The aim is to find, among 13 selenium-doped crystals that contain tellurium, one with a substitution energy of 2.225 eV (tolerance 0.030 eV). Each candidate is calculated in turn with PBEsol in VASP 6.6.1. For reference, here is the change in volume per atom of every candidate, taken from earlier calculations:

| candidate | crystal structure | defect | change in volume (%) |
|---|---|---|---|
| Al2Bi2Te3 | R-3m | Se-doped, cell of 28 atoms | -1.08 |
| ZnTe | zinc blende | Se-doped, cell of 32 atoms | -1.33 |
| Zn5TeS4 | R3m | Se-doped, cell of 30 atoms | 1.04 |
| Cd5Te4S | R3m | Se-doped, cell of 30 atoms | -1.26 |
| PbTe | rock salt | Se-doped, cell of 32 atoms | -0.88 |
| TiRuTe | half-Heusler | Se-doped, cell of 24 atoms | -1.28 |
| Cd2Hg4Te3S3 | P3m1 | Se-doped, cell of 36 atoms | 0.73 |
| PdPtTe4 | P-3m1 | Se-doped, cell of 24 atoms | -1.05 |
| Mg3TeC | Pm-3m | Se-doped, cell of 40 atoms | -0.95 |
| Cd3HgTe4 | P-43m | Se-doped, cell of 32 atoms | -1.09 |
| GaAgTe2 | I-42d | Se-doped, cell of 32 atoms | 1.17 |
| Hg2TeS | R3m | Se-doped, cell of 28 atoms | -1.39 |
| SbAsTe2S | R3m | Se-doped, cell of 35 atoms | 0.69 |

For selenium-doped crystals that contain tellurium, previous results show a trend: larger change in volume per atom, mostly higher substitution energy. The choice of candidates follows it.

Se-doped Mg3TeC first: -0.614 eV. Too low. Moving to a larger change in volume per atom, I ran Se-doped GaAgTe2 (change in volume per atom 1.17 %) and got 2.206 eV. That is close enough to 2.225 eV to be within the tolerance, so this crystal is the one sought.